Which of 15 crystals that contain tungsten has a formation energy of -0.37 eV/atom, within 0.07 eV/atom? The formation energy is calculated with PBE in Quantum ESPRESSO 7.5, one candidate at a time. For each candidate, the volume per atom is already available from earlier work. The table lists them.

```
candidate      structure  volume per atom (Å³)
Al4W                I4/m                15.415
Al2W        antifluorite                18.954
Ga3In3WO12            R3                11.741
InRu2W           Heusler                15.792
HfVWC3              P3m1                10.631
TiWC2              P-6m2                12.032
WMo2               P-3m1                15.885
TaW4                R-3m                16.448
Ti2V2WC5             R3m                 9.745
TaWMo2           Heusler                16.350
ReWB                Fmmm                12.022
CrWMoC2              R3m                10.960
Li2CuWMoO8            P1                11.194
NbW5                Cmmm                16.401
NbW3                P2/m                16.493
```

To choose among the candidates, we use what earlier results show for crystals that contain tungsten: a larger volume per atom mostly comes with a higher formation energy.

The first candidate is Ti2V2WC5, with a formation energy of -0.55 eV/atom. The value falls short, so the next choice is HfVWC3, with a larger volume per atom of 10.631 Å³. It comes out at -0.42 eV/atom. So this crystal meets the target -0.37 eV/atom, and no further candidates need to be checked.